We sought the biaxial strain in the (001) plane at which the mean nearest-neighbour distance of ZnCu2GeTe4 (I-42m) reaches 2.5357 Å, within 0.0008 Å, using LDA calculations in GPAW. Within this study, runs can be made at 0, +0.8, +1.6 and +2.4 % and at no other setting.

The first run, at +2.4 %, gives 2.5407 Å.
At this stage the result was too high. It is known that stretching a crystal usually moves its atoms apart, so +0.8 % was chosen next, giving 2.5297 Å.
From a straight line through the two most recent points, the target lies at roughly +1.67 %. At +1.6 %, the closest setting available, we obtain 2.5352 Å.
No further settings were tried, as this value falls within the tolerance. The search thus required three runs.